Target mean nearest-neighbour distance for TaNbP2 (Imm2): scan of biaxial strain in the (001) plane

The mean nearest-neighbour distance of TaNbP2 (Imm2) is to reach 2.5274 Å within 0.0008 Å. The biaxial strain in the (001) plane needed is found by calculations with PBEsol in VASP 6.6.1. Of all settings, only 0, +1, +2 and +3 % can be used for runs.

Run 1 at 0 %: 2.5135 Å.
+1 % comes next, because the value is too low and stretching a crystal usually moves its atoms apart. It yields 2.5194 Å.
A straight line through the last two runs reaches the target at about +2.4 %. The nearest available setting, +2 %, gives 2.5253 Å.
Still short of the target after a step the right way. At +3 %, further on, the result is 2.5291 Å.
No setting meets the target of 2.5274 Å. The neighbouring settings +2 % and +3 % bracket it, but neither is within tolerance. Closest is +3 % with 2.5291 Å. A linear interpolation reaches the target at about +2.6 %.